# Locating the strain along [110] under uniaxial stress that gives BP (zinc blende) a chosen volume per atom

This brief seeks the strain along [110] under uniaxial stress that brings the volume per atom of BP (zinc blende) to 11.463 Å³ within 0.020 Å³, using PBEsol in VASP. The choice of setting is confined to -2, -1, 0, +1 and +2 %.

The first run, at 0 %, gives 11.551 Å³. With the result too high and given that stretching a crystal usually gives it more volume, the search moves to -2 %: 11.376 Å³. Drawing a straight line through the last two results gives about -1.0 %, so the next run is at -1 %, the nearest setting. It gives 11.464 Å³. That meets the target of 11.463 Å³ within the tolerance, and the search stops after three runs.